Which of 9 films that contain silicon has an electron affinity of 5.93 eV, within 0.10 eV? The electron affinity is calculated for one candidate at a time with PBEsol+D3(BJ) in GPAW 26.7.0. All calculations start from structures previously relaxed with PBEsol. Candidates and their band gap, from prior calculations:

| candidate | crystal structure | film | band gap (eV) |
|---|---|---|---|
| SiC(10-10) | P6_3mc | 10.7 Å, H-capped | 2.5 |
| SiO2(110) | C222_1 | 4.4 Å | 5.5 |
| SnSiO4(100) | P-42_1m | 6.7 Å | 1.9 |
| SiGeO4(100) | C2/m | 13.1 Å | 0.2 |
| ZnSiN2(11-20) | P3m1 | 9.1 Å | 1.1 |
| MgSiAs2(110) | I-42d | 4.2 Å | 1.1 |
| Si2GeC(010) | Cm | 6.8 Å | 0.3 |
| ZnSiO3(100) | C2/m | 5.9 Å | 2.6 |
| Si3N4(0001) | P6_3/m | 5.8 Å | 2.3 |

The choice follows a trend seen in earlier results for films that contain silicon: where the band gap is larger, the electron affinity is mostly smaller.

The first candidate is Si2GeC(010), with a calculated electron affinity of 4.69 eV.

Too low. The next choice is SiGeO4(100), whose band gap is smaller at 0.2 eV. It yields 5.99 eV.

The target value 5.93 eV is met by this crystal, and the search stops.